For BN (P6_3/mmc), the goal is a minimum direct gap of 3.276 eV within 0.008 eV, and LDA calculations in GPAW 26.7.0 are used to find the strain along [1-100] under uniaxial stress that achieves it. Runs were possible at 0, +1.2, +2.4 and +3.6 % and at no other settings, which limits the question to these points.

We begin at 0 %, which yields 3.428 eV. With the first run at a limit of the range and its value too high, the search could move in one direction only. It turned next to +1.2 %, and the result was 3.379 eV. Following a linear estimate of about +3.7 % from the last two runs, we take the closest available setting, +3.6 %, which gives 3.275 eV. That is close enough to the target of 3.276 eV, and the search is complete after three runs.

The following table summarizes each of the runs described above, listed in the order they were made.

| strain (%) | minimum direct gap (eV) |
|---|---|
| 0 | 3.428 |
| 1.2 | 3.379 |
| 3.6 | 3.275 |